The task is to find the biaxial strain in the (10-10) plane that puts the strain normal to the plane of MgTe (wurtzite) at -1.37 %, with a tolerance of 0.30 %. We calculate with PET-MAD-S 1.6, using UPET. The available settings are -3, -1.5, +1.5 and +3 %. There are no runs at any other setting.

The first run is at -3 % and gives 3.07 %.

Current value: too high. The physics says that a crystal that is stretched in a plane usually gets thinner across it, so the next setting is +1.5 %, and it yields -1.54 %. That is within the tolerance, so the search stops here.